To find a crystal with an effective hole mass of 2.587 mₑ, within 0.080 mₑ, among 14 crystals of three elements, the candidates are calculated successively with GLLB-SC in GPAW 26.7.0. The geometries were not optimised in this step, having previously been relaxed with PBE. The table below lists the band gap of each candidate, taken from earlier calculations.

| candidate | band gap (eV) |
|---|---|
| HfSi5N8 (I-4) | 5.424 |
| Ge5Te4S (Cm) | 1.014 |
| Zn7HgS8 (Pm) | 2.590 |
| ZnCdTe2 (R3m) | 1.194 |
| Ga5InN6 (Cm) | 2.084 |
| Al2InP3 (Cmc2_1) | 2.983 |
| KTaO3 (R-3) | 7.021 |
| Ga8As3P5 (Pm) | 1.571 |
| Si6Ge5Sn (Cm) | 0.531 |
| HfTiS4 (P2_12_12) | 1.190 |
| Mg3Al2N4 (C2/c) | 4.775 |
| Zn3CdSe4 (Pmm2) | 1.756 |
| HfSnO4 (Cmmm) | 4.561 |
| Ga8SbP7 (Cm) | 0.684 |

The choice is guided by a trend in earlier results for crystals of three elements: those with a larger band gap mostly show a larger effective hole mass.

The first calculation, for HfTiS4, gives an effective hole mass of 0.307 mₑ. Being too low, this value points to a crystal with a larger band gap. KTaO3, with 7.021 eV, is calculated next and gives 2.638 mₑ. This identifies the crystal sought, and the search concludes after two runs.